The task is to find the strain along [0001] under uniaxial stress that gives V3W4N7 (P3m1) a density of 12.45 g/cm³, to within 0.01 g/cm³. The runs use PBEsol in the unnamed code. Calculations are available only at the following settings: -1.6, -0.8, 0, +0.8 and +1.6 %.

A first calculation at -1.6 % yields 12.59 g/cm³. The value so far is too high. Since stretching a crystal usually lowers its density, the next run moves to 0 %, which gives 12.49 g/cm³. Drawing a straight line through the last two results puts the target near +0.64 %. At the nearest setting, +0.8 %, the result is 12.43 g/cm³. Neither 0 % nor +0.8 % gives a result within the tolerance, although the target of 12.45 g/cm³ falls between them and no setting lies in between. Of the two, +0.8 % comes closer, with 12.43 g/cm³. A straight line through both results meets the target at roughly +0.53 %.